This memo describes a search for the share of Mo replaced by Pb at which WMo2 (C2/m) has a lattice parameter c of 5.575 Å, within 0.005 Å. Each run is a calculation with r2SCAN in the unnamed code. The available settings are limited to 0, 4.17, 6.25 and 25 %, and no runs are possible between or beyond them.

Starting at 6.25 %, the calculation gives 5.499 Å.

That is below the target, but one point does not tell which way to go. A run at 25 % gives 5.575 Å.

This is within the tolerance, so the search ends here after two runs.